# A target density sought across crystals of space group Immm

The question considered is which of 10 crystals of space group Immm reaches a density of 6.4 g/cm³, with a tolerance of 0.1 g/cm³. The density is computed candidate by candidate, with PBEsol in GPAW 26.7.0. The following table gives the known mean atomic mass for all candidates.

```
candidate  mean atomic mass (u)
Ge2PbSe3                     98
Ba2PdO3                      72
Al4Mo                        41
Sr2PdO3                      55
Zn2HgSe3                     95
Ti2Pt                        97
Y4InN5                       54
TiGe3O8                      33
Ca2PdO3                      39
Ba3LaPb2                    161
```

Earlier results for crystals of space group Immm show that those with a higher mean atomic mass mostly have a higher density. This guides the choice of the next candidate.

For TiGe3O8, the first crystal calculated, the density is 5.6 g/cm³. Since the result is below target, Y4InN5 is chosen for its higher mean atomic mass of 54 u. It gives 6.4 g/cm³. The result is close enough to 6.4 g/cm³, so this is the crystal that was looked for. The search took two runs.